To find the biaxial strain in the (001) plane at which Al2Pt (antifluorite) attains a volume per atom of 17.434 Å³, within 0.030 Å³, we performed a series of PBE calculations with GPAW. Since runs are possible only at -2, -1, 0, +1 and +2 %, the answer is restricted to these values.

At 0 %, the initial run gives 17.576 Å³.

It is known that stretching a crystal usually gives it more volume. As the current result was too high, this pointed to -1 % as the next setting, and the run there gave 17.448 Å³. The result is thus within the tolerance, and the search concluded after two runs in total.